Our goal is a Fermi velocity of 4.6 ×10⁵ m/s, within 0.1 ×10⁵ m/s, among 8 crystals of space group Fmmm. We run LDA (VWN) in FLEUR on one candidate at a time. Before running these calculations, we relaxed all structures with PBEsol.

We already know the mean atomic mass of all candidates. Here it is:

```json
[
  {"candidate": "Mn2Co", "mean atomic mass (u)": 56.3},
  {"candidate": "Fe2Co", "mean atomic mass (u)": 56.9},
  {"candidate": "ReMo2", "mean atomic mass (u)": 126.0},
  {"candidate": "CoRu2", "mean atomic mass (u)": 87.0},
  {"candidate": "WMo2", "mean atomic mass (u)": 125.2},
  {"candidate": "AlW2", "mean atomic mass (u)": 131.6},
  {"candidate": "CoW2", "mean atomic mass (u)": 142.2},
  {"candidate": "Re2W", "mean atomic mass (u)": 185.4}
]
```

The choice is guided by what earlier results show for crystals of space group Fmmm: where the mean atomic mass is higher, the Fermi velocity is mostly higher as well. Our first candidate, Mn2Co, gives a Fermi velocity of 2.1 ×10⁵ m/s. To bring the result up, we choose WMo2, whose mean atomic mass of 125.2 u is higher. Its result is 7.3 ×10⁵ m/s. A straight line through the last two results puts the target at a mean atomic mass of about 89.4 u. Among the remaining candidates, CoRu2 comes nearest (87.0 u), and it gives 3.1 ×10⁵ m/s. The search stops here with no hit. Judging from the results and the selection rule, the mean atomic mass of the wanted crystal should lie between 87.0 u and 125.2 u, and no candidate left on the list has a mean atomic mass in that window. For reference, the nearest value came from CoRu2: 3.1 ×10⁵ m/s.